Among 13 crystals of four elements, which has a maximum zone-centre phonon frequency without LO shift of 683 cm⁻¹, within 20 cm⁻¹? To find out, we calculated the maximum zone-centre phonon frequency without LO shift of one candidate at a time with PBE+D3(BJ) in the unnamed code. The table below gives the volume per atom for each candidate, as obtained in earlier calculations.

```
candidate           volume per atom (Å³)
Zr2TeSeS2 (Pm)                    24.396
ZrHf2Se5S (P3m1)                  23.891
GaIn3Se3S (Pm)                    27.255
Zr3TiSe4S4 (P3m1)                 22.207
TaMoN2Cl2 (P-6m2)                 14.550
WMoTeS3 (P3m1)                    18.876
Al4TeSeS2 (P3m1)                  24.268
NaGaSeS (P-6m2)                   24.719
Ga2In2TeSe3 (P3m1)                28.189
Bi2Sb2Te5Se (Cm)                  31.714
Mg2SiSnO6 (R3)                    10.059
ReWSeS3 (P3m1)                    17.984
ZrHfTe2Se2 (P2/m)                 26.625
```

The choice is guided by earlier results for crystals of four elements: those with a larger volume per atom mostly have a lower maximum zone-centre phonon frequency without LO shift.

Starting with ReWSeS3, we obtain a maximum zone-centre phonon frequency without LO shift of 413 cm⁻¹.

The value lies below the target. A crystal with a smaller volume per atom is therefore next: Mg2SiSnO6, whose volume per atom is 10.059 Å³. It gives 693 cm⁻¹.

That matches the target of 683 cm⁻¹, so this is the crystal sought, found after two runs.